Using PBEsol in VASP 6.6.1, the refractive index of 15 crystals that contain zinc is calculated one candidate at a time until one lies within 0.040 of 2.542.

The band gap of each candidate, known from earlier calculations, is listed below.

| candidate | structure | band gap (eV) |
|---|---|---|
| ZnAlAsSe | R3m | 1.3 |
| ZnGa2GeN4 | I-42m | 1.7 |
| MgZnSe2 | P-4m2 | 1.7 |
| Mg2ZnS3 | I-4m2 | 2.8 |
| MgZnO2 | Pc | 1.9 |
| TiZnO3 | R-3 | 3.0 |
| Mg3Zn3W2N8 | Pm | 3.0 |
| MgZn2CdS4 | Cm | 1.9 |
| Zn3SiGe2C3S3 | P31m | 1.4 |
| Zn3SeS2 | Imm2 | 1.7 |
| K2ZnC2O6 | R-3m | 2.9 |
| Mg3ZnCd2Se3S3 | P31m | 1.6 |
| MgSc4ZnO8 | F-43m | 3.5 |
| MgZn3S4 | P3m1 | 2.3 |
| ZnBe3Se4 | R3m | 2.0 |

Since earlier results for crystals that contain zinc mostly pair a larger band gap with a lower refractive index, the candidates are chosen accordingly.

1. Starting with K2ZnC2O6, the result is 1.690.
2. The result falls short of the target. The next candidate therefore has a smaller band gap: ZnAlAsSe (1.3 eV), which gives 2.910.
3. This lies above the target. With its larger band gap of 2.0 eV, ZnBe3Se4 is calculated next and gives 2.526.

This result lies within the tolerance, so this crystal is the one looked for.